# Matching the energy above the undeformed crystal of ZnGeP2 (chalcopyrite) to a goal through the isotropic strain

At what isotropic strain does the energy above the undeformed crystal of ZnGeP2 (chalcopyrite) come to 48 meV/atom, within 2 meV/atom? Calculations with LDA in the unnamed code answer this. The available settings are limited to -3, -2.25, -1.5 and -0.75 %.

Starting at -2.25 %, the result is 26 meV/atom. Our current value is too low, and the energy rises as the crystal is deformed further. The search therefore moves to -3 %, which gives 48 meV/atom. This lies within the tolerance around the target of 48 meV/atom, and the search stops after two runs.